Finding the biaxial strain in the (001) plane at which HfZnCu2S4 (I-42m) reaches a target mean nearest-neighbour distance

The task is to find the biaxial strain in the (001) plane at which HfZnCu2S4 (I-42m) has a mean nearest-neighbour distance of 2.3307 Å, to within 0.0010 Å. Each run uses r2SCAN in the unnamed code. Runs can only be done at -0.8, 0, +0.8 and +1.6 %. Nothing in between is available.

A first run at 0 % gives a value of 2.3238 Å. So far the result is too low. It is known that stretching a crystal usually moves its atoms apart. This points to +1.6 % as the next setting, and it gives 2.3336 Å. A straight line through the last two runs reaches the target at about +1.13 %. The nearest available setting is +0.8 %, which gives 2.3286 Å. Neither +0.8 % nor +1.6 %, adjacent among the available settings, gives a result within the tolerance, although their results enclose 2.3307 Å. The closer of the two is +0.8 % with 2.3286 Å. A linear estimate places the crossing at about +1.14 %.

All runs from this section appear below in the order of calculation.

| strain (%) | mean nearest-neighbour distance (Å) |
|---|---|
| 0 | 2.3238 |
| 1.6 | 2.3336 |
| 0.8 | 2.3286 |